**Substitution energy of nitrogen-doped crystals: locating a target value**

Which of the 8 nitrogen-doped crystals has a substitution energy of 5.30 eV, within 0.08 eV, is found by calculating candidates in turn with SevenNet-l3i5 in SevenNet.

Previous calculations provide the change in volume per atom of all candidates. They are collected in the following table.

| candidate | crystal structure | defect | change in volume (%) |
|---|---|---|---|
| TiIrO4 | Pmmm | N-doped, cell of 24 atoms | 0.05 |
| BaSrTi2O6 | Amm2 | N-doped, cell of 30 atoms | −0.16 |
| HfO2 | Pbca | N-doped, cell of 48 atoms | 0.29 |
| Ba2ZrHfO6 | P4/mmm | N-doped, cell of 30 atoms | 0.68 |
| Hf3Ta3BC5 | Cm | N-doped, cell of 36 atoms | −0.14 |
| ZrO2 | P4_2/mnm | N-doped, cell of 24 atoms | 0.65 |
| Mg3Zn2CdO6 | P3m1 | N-doped, cell of 36 atoms | −0.22 |
| Ca2GeO4 | P2_1/c | N-doped, cell of 28 atoms | 0.58 |

Among nitrogen-doped crystals, a larger change in volume per atom has mostly gone with a higher substitution energy in earlier results. The search uses this as a guide. N-doped Mg3Zn2CdO6 is calculated first and gives 3.98 eV. The value is below the target. The next candidate, N-doped TiIrO4, has a larger change in volume per atom of 0.05 % and yields 3.35 eV. N-doped TiIrO4 breaks the rule of thumb: its result is further from the target. Other factors than the change in volume per atom matter here. The search continues. To raise the result, N-doped HfO2 is taken next, with a larger change in volume per atom of 0.29 %. It gives 4.82 eV. Since the value is below the target, we move to a larger change in volume per atom and take N-doped Ca2GeO4, whose change in volume per atom is 0.58 %. The result is 5.25 eV. This crystal meets the target 5.30 eV within the tolerance, so it is the one sought. The search ends after four runs.